# Finding the biaxial strain in the (001) plane that gives InSn5 (F222) a desired density

For InSn5 (F222), the biaxial strain in the (001) plane is sought at which its density comes to 6.815 g/cm³, within 0.010 g/cm³, by means of PET-OMat-S calculations performed with UPET. Calculations are available only at -2, -1, 0, +1 and +2 %, so the answer can be given only in terms of these settings.

The search begins at 0 %, where the calculation yields 6.962 g/cm³. It is established that stretching a crystal usually lowers its density. As the value found up to this point is too high, the search continued at +1 %, where the calculation gave 6.888 g/cm³. A linear estimate from the two latest runs gives about +2.0 % for the target, and the nearest available setting, +2 %, produces 6.817 g/cm³. This falls within the tolerance around the target of 6.815 g/cm³, so the search closes after three runs.